For TaP (WC type), we search for the share of P replaced by C that gives a volume per atom of 14.2 Å³, within 0.2 Å³. Each run uses PET-OMAD-S in UPET. The workflow accepts only 0, 33.3, 66.7 and 100 % as settings, so the answer has to come from this list.

Our first run uses 66.7 % and returns 12.8 Å³. This is too low, and one run does not show which way to go, so we try 100 % next. It gives 11.3 Å³. Fitting a straight line to the last two runs puts the target near 36 %. We take 33.3 %, the closest setting, which yields 14.1 Å³. That is within the tolerance, so no further runs are needed.